The question is which of 8 crystals of space group P3m1 reaches a minimum direct gap of 0.473 eV, within 0.030 eV. Each candidate is calculated in turn, with rev-vdW-DF2 in CP2K 2026.2. Earlier calculations give the volume per atom of each candidate. The table lists them.

```
candidate   volume per atom (Å³)
BaAlSiH                    21.03
LaYO3                      15.10
SrAlSiH                    18.91
SiGe                       22.02
SiGe2                      22.64
ZrHfSnSe6                  25.86
CaAlSiH                    17.20
GeBi3SbSe7                 28.06
```

Among crystals of space group P3m1, a larger volume per atom mostly goes with a smaller minimum direct gap, according to earlier results. We use this to choose the next candidate. SrAlSiH is calculated first. The minimum direct gap is 1.321 eV. Above the target. Next candidate: SiGe, with a larger volume per atom of 22.02 Å³. Result: 0.467 eV. This crystal is the one sought. The search ends.